# Searching crystals of space group P4/mmm for a target phonon-limited resistivity at 300 K

The task: find one of 8 crystals of space group P4/mmm whose phonon-limited resistivity at 300 K is 35 μΩ cm, within 1 μΩ cm. We calculate candidates one by one with r2SCAN in the unnamed plane-wave code.

We already know the Drude plasma energy of every candidate from earlier calculations. Here they are.

```
candidate  Drude plasma energy (eV)
MgZr2Ti                       3.508
Al3Ni2Pt                      6.769
Ti2GaMo                       4.249
Pt3Ir                         7.222
In4AuPd                       7.576
Y3Zn2Pd                       3.973
TaNb2Mo3                      7.809
Al3Co2Ag                      4.250
```

Earlier data on crystals of space group P4/mmm show a trend. Those with a higher Drude plasma energy mostly have a lower phonon-limited resistivity at 300 K. We let this trend guide the search.

1. Ti2GaMo goes first. It gives 25 μΩ cm.
2. The value falls short. We choose MgZr2Ti, whose Drude plasma energy of 3.508 eV is lower. The calculation yields 48 μΩ cm.
3. Fit a straight line to the last two results. The target sits at a Drude plasma energy of about 3.927 eV. Y3Zn2Pd, with 3.973 eV, is the best match left and yields 36 μΩ cm.

This crystal meets the target. No further calculation is needed.